This search fixes the share of Ge replaced by Si for which Ge (diamond) reaches a maximum zone-centre vibration frequency of 477.57 cm⁻¹, give or take 6.00 cm⁻¹. Calculations: PBE, GPAW 26.7.0. The only settings we can calculate are 37.5, 50, 75 and 100 %.

We start at 37.5 % and get 392.92 cm⁻¹.

The first run sits at an end of the available settings and comes out too low. That leaves settings on one side only. Next is 75 %, which gives 477.70 cm⁻¹.

That is within the tolerance. The search takes two runs in total.

For exactly 477.57 cm⁻¹, interpolation between runs suggests about 74.9 %.